Finding the strain along [0001] under uniaxial stress that gives TiS (NiAs type) a target volume per atom

I want the strain along [0001] under uniaxial stress at which the volume per atom of TiS (NiAs type) reaches 14.733 Å³, within 0.006 Å³. I calculate it with PET-OMat-S in UPET. Only -1.6, -0.8, 0, +0.8 and +1.6 % can be computed, so I stay with those.

I begin with 0 % and get 14.777 Å³. Current result: too high. Because stretching a crystal usually gives it more volume, the next setting is -1.6 %. It gives 14.734 Å³. Done. -1.6 % gives 14.734 Å³, close enough to 14.733 Å³.